Here we're looking for the pressure that gives In2Pd3PCl (R3m) a mean nearest-neighbour distance of 2.4549 Å, within 0.0020 Å. The calculations are done with SevenNet-l3i5 in SevenNet. We can only run it at 0, 2.5, 5 and 7.5 GPa, so those are the settings to pick from.

Our first run is at 0 GPa, and it comes out at 2.4668 Å. The value so far is too high, and we know that pressure usually brings the atoms closer together. That points us to 5 GPa, which gives 2.4440 Å. A straight line through the last two runs hits the target at about 2.6 GPa. The nearest setting we can use is 2.5 GPa, which gives 2.4548 Å. That's within the tolerance of the target, so we can stop here.